The aim is to find which of 12 crystals that contain arsenic has a minimum optical phonon frequency of 67.50 cm⁻¹, within 2.00 cm⁻¹. The minimum optical phonon frequency is calculated for one candidate at a time with PBE in GPAW.

For every candidate, the mean atomic mass is known beforehand, as shown below.

```
candidate  structure  mean atomic mass (u)
In4SbAsP2      P-42m                    90
Ga5SbAs4          Cm                    77
SrNbAsO6        P312                    39
RbCd2AsS       I-4m2                    83
GaBAs2           R3m                    58
RuAsP         Pmn2_1                    69
Al3SbAs2        P3m1                    59
Al3As2P         P3m1                    44
ZnSnAs2        I-42d                    83
Hg2As3I         C2/c                   125
Al2SbAs         P3m1                    63
In3SbAs2        P3m1                   103
```

Earlier results for crystals that contain arsenic show that those with a higher mean atomic mass mostly have a lower minimum optical phonon frequency. This was used to guide the choice of the next candidate.

The first calculation, for RbCd2AsS, gives 21.71 cm⁻¹.

Since the value is too low, the next candidate is Al3As2P, with a lower mean atomic mass of 44 u. Its result is 68.05 cm⁻¹.

This is within the tolerance, and the search ended after two runs with this crystal.